For Al2Cu (CdI2 type), the question is which strain along [1-100] under uniaxial stress gives a volume per atom of 14.47 Å³, within 0.01 Å³. Calculations with PBEsol, run in GPAW, are used to answer it. The data set covers the settings 0, +0.5, +1 and +1.5 % and no others.

The first run, at 0 %, gives 14.44 Å³. Because stretching a crystal usually gives it more volume, a result that is too low tells us which side to search on. The next run uses +1 % and gives 14.51 Å³. The last two results, joined by a straight line, reach the target at about +0.43 %. Taking the nearest available setting, +0.5 %, gives 14.47 Å³. This is close enough to 14.47 Å³ to stop, after three runs in total.